### Solving for the pressure at which AlBiO3 (cubic perovskite) reaches a target band gap

At which pressure does the band gap of AlBiO3 (cubic perovskite) come to 2.834 eV, within 0.010 eV? We answer this with HSE06+D3(BJ) calculations in VASP 6.6.1. The crystal structures were relaxed beforehand with r2SCAN. The search is limited to the settings 0, 2.5, 5 and 10 GPa.

The search begins at 0 GPa. This gives 2.730 eV. An extreme setting was tried first. The value there is too low. Only one direction is left open. Setting 5 GPa is run next. It yields 2.830 eV. This is within tolerance. The answer is 5 GPa, where the value is 2.830 eV. The search used two runs.